Among 13 crystals that contain lutetium, which one has a formation energy equal to -0.452 eV/atom, to within 0.100 eV/atom? We answer this by calculating the formation energy of candidates in turn, using r2SCAN in the unnamed code.

The table below gives the mean nearest-neighbour distance of each candidate, taken from earlier calculations.

```
candidate     structure  mean nearest-neighbour distance (Å)
LuYSc8Ga2N12       C2/m                               2.2217
LuSc3S4           Pm-3m                               2.6275
Lu2MgHfO6            R3                               2.0810
LuTaS2            P-6m2                               2.5341
LuGaO3               R3                               2.0094
Lu3PbS4           Pm-3m                               2.7636
Lu3N2              R-3m                               2.3274
KLuZr2O6           Pmm2                               2.0934
NaLuRhSb          P-42m                               2.9151
Lu3Si5N9O          Pbcm                               1.8036
NaLuRhSb         P4_222                               2.8952
Lu2AlSi2           Immm                               2.6320
Li2LuInO4         I-4m2                               2.1827
```

We are guided by earlier results for crystals that contain lutetium: within this group, a larger mean nearest-neighbour distance mostly goes with a higher formation energy.

We begin with Lu2MgHfO6, and its formation energy is found to be -3.620 eV/atom. That is too low, so we turn to a crystal with a larger mean nearest-neighbour distance: NaLuRhSb (P-42m), whose mean nearest-neighbour distance is 2.9151 Å. It gives -0.495 eV/atom. This crystal is therefore the one we wanted, found after two runs.